Task: find, among 11 crystals that contain indium, a crystal whose minimum direct gap is 2.86 eV (tolerance 0.01 eV). Method: optB88-vdW, program: SIESTA, one candidate per run. The crystal structures had been relaxed with PBE+D3(BJ) beforehand.

The candidates, with their known mean atomic mass:

```
candidate           mean atomic mass (u)
In2SeS (R3m)                       85.17
GaInSeS (P-6m2)                    73.89
GaInSeS (R3m)                      73.89
In2SeS (Cm)                        85.17
Ga3InSe4 (P3m1)                    79.98
In4TeSeS2 (P3m1)                   91.25
GaInSe2 (R3m)                      85.62
GaInSeS (P3m1)                     73.89
In8Te2Se3S3 (P3m1)                 94.18
GaInTeSe (P3m1)                    97.78
InB7N8 (Cmm2)                      18.91
```

Earlier results for crystals that contain indium show that those with a higher mean atomic mass mostly have a smaller minimum direct gap. This guides the choice of the next candidate. First candidate: In4TeSeS2, with 0.18 eV. Since the value is below the target, we move to a lower mean atomic mass and take GaInSeS (P-6m2), whose mean atomic mass is 73.89 u. The result is 0.55 eV. The value is below the target. The next candidate, InB7N8, has a lower mean atomic mass of 18.91 u and yields 2.86 eV. The result is within the tolerance, so this is the crystal that was looked for.